Which of 8 films with (11-20) faces has an ionisation energy within 0.09 eV of 5.13 eV? Candidates are calculated one by one with PBEsol in SIESTA. All structures had previously been relaxed with LDA.

The following values of the band gap come from earlier calculations on the candidates.

| candidate | crystal structure | film | band gap (eV) |
|---|---|---|---|
| GaInSbAs(11-20) | P3m1 | 4.3 Å | 1.464 |
| CdPbTe2(11-20) | R-3m | 4.4 Å | 1.049 |
| In4As3N(11-20) | R3m | 4.1 Å | 1.696 |
| GaAuTe2(11-20) | P3m1 | 6.6 Å | 0.385 |
| LiNbO3(11-20) | R3c | 5.1 Å | 3.512 |
| BaCa2Sb2(11-20) | P-3m1 | 7.6 Å | 0.954 |
| NaNbO3(11-20) | R3c | 10.8 Å | 2.521 |
| Sc2Ga5In3N10(11-20) | – | 8 Å, Sc at the surface | 1.567 |

The choice is guided by earlier results for films with (11-20) faces: a higher ionisation energy is mostly found where the band gap is larger. The search starts with BaCa2Sb2(11-20), which gives 3.35 eV. The result is too low, so the next candidate has a larger band gap: NaNbO3(11-20), at 2.521 eV. It gives 6.35 eV. Joining the two most recent results by a straight line indicates a band gap of about 1.884 eV. Among those left, In4As3N(11-20) (1.696 eV) lies nearest and gives 5.18 eV. The result matches the target of 5.13 eV within the tolerance, so this crystal is the one sought.